# Matching a wanted ionisation energy within films with (110) faces

We search 10 films with (110) faces for an ionisation energy of 7.89 eV, within 0.10 eV, calculating one candidate at a time with PBE in GPAW. The table lists the mean nearest-neighbour distance of every candidate, taken from earlier calculations.

| candidate | crystal structure | film | mean nearest-neighbour distance (Å) |
|---|---|---|---|
| BeSiN2(110) | I-42d | 10.1 Å | 1.7212 |
| SiS2(110) | I-42d | 9.5 Å | 2.0988 |
| SrS(110) | rock salt | 16.9 Å | 2.9597 |
| Na2ClF(110) | P4/mmm | 8.0 Å | 2.4736 |
| NbBO4(110) | I4_1/amd | 4.4 Å | 1.5875 |
| AlCuS2(110) | I-42d | 3.8 Å | 2.2264 |
| GaCuSe2(110) | I-42d | 8.1 Å | 2.3938 |
| KCl(110) | CsCl type | 16.3 Å | 3.2887 |
| Li3As(110) | Fm-3m | 6.5 Å | 2.5415 |
| AlSb(110) | zinc blende | 13.2 Å | 2.6804 |

Previous work on films with (110) faces shows that their mean nearest-neighbour distances and ionisation energies mostly move in opposite directions, which guides the selection.

The first candidate is Na2ClF(110), with an ionisation energy of 6.70 eV. Since the value falls short of the target, BeSiN2(110) follows, with a smaller mean nearest-neighbour distance of 1.7212 Å. It yields 6.11 eV. The result for BeSiN2(110) moved away from the target, against the rule of thumb. So the mean nearest-neighbour distance is not all that counts, and the search continues. To raise the result, we choose NbBO4(110), whose mean nearest-neighbour distance of 1.5875 Å is smaller. The calculation gives 7.83 eV. Its value matches the target of 7.89 eV within the tolerance, so this is the crystal the search looked for.